Finding a crystal with a given volume per atom among crystals of space group P2_1/m

Target: a volume per atom of 16.638 Å³, within 0.200 Å³, from a pool of 14 crystals of space group P2_1/m. Each run covers one candidate, using EAM in LAMMPS 22 Jul 2025.

Each candidate's mean atomic mass is known beforehand and given below.

\begin{tabular}{lr}
\hline
candidate & mean atomic mass (u) \\
\hline
Co2NiPd & 70.74 \\
Co5AgPd & 72.71 \\
TiMo & 71.91 \\
CoCuAg & 76.78 \\
TaW & 182.39 \\
TiMo2 & 79.92 \\
WMo & 139.90 \\
CoNiPd2Pt2 & 120.10 \\
TiW & 115.85 \\
AlCu3 & 54.41 \\
Al2Ni & 37.55 \\
Al3CoNi2 & 42.88 \\
FeCo & 57.39 \\
Ti4CoNiCu2 & 54.52 \\
\hline
\end{tabular}

For crystals of space group P2_1/m, earlier results mostly pair a higher mean atomic mass with a larger volume per atom. Candidates are picked with this in mind. The first candidate is CoNiPd2Pt2, with a volume per atom of 13.504 Å³. Below target, so we choose a higher mean atomic mass. TaW (182.39 u) gives 16.820 Å³. With this result, the crystal that was looked for is found after two runs.